## Selecting from single layers by work function

Find which of 9 single layers has a work function within 0.1 eV of 4.7 eV. Each candidate is calculated in turn, using r2SCAN in the unnamed code. For reference, earlier calculations provide the mean nearest-neighbour distance of every candidate:

```
candidate	mean nearest-neighbour distance (Å)
Ta2PdSe5	2.5501
CoPd5I2	2.7052
PtMoS4	2.3996
VWS4	2.3655
TiSeS	2.4636
ZrHfTa2Se8	2.6187
NbMoSe4	2.5531
TaNbMo2Se8	2.5549
NbWS4	2.4224
```

Earlier results for single layers show that those with a larger mean nearest-neighbour distance mostly have a smaller work function. This guides the choice.

Starting with TaNbMo2Se8, the calculated work function is 5.6 eV. Too high, so CoPd5I2 is tried next, with its larger mean nearest-neighbour distance of 2.7052 Å. Result: 4.7 eV. We have found the crystal matching 4.7 eV, after two runs.